Screening crystals that contain boron for a given bulk modulus

We have 14 crystals that contain boron and want one with a bulk modulus of 63.60 GPa, give or take 6.00 GPa. The bulk modulus is calculated with PET-MAD-S 1.6, using UPET 0.3.1, for one crystal at a time. Earlier calculations provide the formation energy for all candidates, listed here.

| candidate | structure | formation energy (eV/atom) |
|---|---|---|
| B8PN7 | Pm | −0.969 |
| InB3As4 | P-43m | 0.175 |
| NbZn2BAs4 | I-4 | −0.038 |
| Al5BP2N4 | P3m1 | −1.069 |
| B4Sb2AsP | P3m1 | 0.130 |
| Y3ScIn4B4N12 | P3m1 | −0.564 |
| B2CS | R3m | −0.199 |
| GaB2P3 | I-4m2 | −0.327 |
| ZrHfB2 | Pmc2_1 | −0.850 |
| AlInB2Sb4 | P-4m2 | 0.250 |
| CuPdIr2B2 | Cc | −0.297 |
| AlInBSb3 | Cm | 0.067 |
| HfB2 | P6/mmm | −1.082 |
| B4SbAs2P | R3m | −0.020 |

The search is guided by a trend seen in earlier results for crystals that contain boron, where a higher formation energy mostly goes with a lower bulk modulus. We start with B2CS. Its bulk modulus is 174.23 GPa. To bring the result down, we pick a crystal with a higher formation energy, namely InB3As4 at 0.175 eV/atom. The calculation gives 101.21 GPa. Too high. We therefore choose AlInB2Sb4, with a higher formation energy of 0.250 eV/atom, and obtain 65.79 GPa. That is within the tolerance, so this crystal is the one we wanted.